This search looks among 12 crystals of space group P4/mmm that contain oxygen for one whose maximum zone-centre phonon frequency without LO shift is 424.8 cm⁻¹ within 10.0 cm⁻¹, calculating candidates one by one with MACE-MPA-0 in MACE 0.3.16. For each candidate, the bulk modulus has already been calculated, and these values are collected in the following table.

| candidate | bulk modulus (GPa) |
|---|---|
| Ba3Zr2HfO9 | 152.7 |
| Sr2ZrOsO6 | 159.1 |
| La3Al2CoO9 | 173.2 |
| Sr3Ta2SnO9 | 140.0 |
| Ba2ScBiO6 | 106.6 |
| Ba2MnNiO6 | 97.9 |
| Ba2NbRuO6 | 155.0 |
| KLaCr2O6 | 138.3 |
| CsGaRe2O6 | 147.9 |
| Ba2SrRu3O9 | 162.5 |
| Ba3ZrRu2O9 | 156.1 |
| Ba3HfNb2O9 | 156.5 |

Since earlier results for crystals of space group P4/mmm that contain oxygen show a higher bulk modulus mostly accompanying a higher maximum zone-centre phonon frequency without LO shift, the search among them relied on this tendency.

We begin with Sr2ZrOsO6, which gives 729.3 cm⁻¹. With the result too high, the search moves to Ba2ScBiO6, whose bulk modulus of 106.6 GPa is lower, and obtains 566.9 cm⁻¹. To bring the result down, we choose a crystal with a lower bulk modulus, Ba2MnNiO6 at 97.9 GPa, which gives 423.2 cm⁻¹. That places it within the tolerance, and the search concludes after three runs.